At which biaxial strain in the (110) plane does Cs2AgSbCl6 (Fm-3m) attain a density of 3.95 g/cm³, within a tolerance of 0.01 g/cm³? Calculations with PBEsol in VASP 6.6.1 are used to answer this. The set of admissible settings is restricted to -1, 0, +1 and +2 %.

Starting at 0 %, the value obtained is 3.99 g/cm³. The present value is too high. As stretching a crystal usually lowers its density, the appropriate next setting is +2 %. The calculation at this setting gives 3.91 g/cm³. On a linear estimate from the last two runs, the target lies near +1.0 %. The closest setting available is +1 %, and the result there is 3.95 g/cm³. The deviation from 3.95 g/cm³ is within the tolerance. The search is therefore complete after three runs.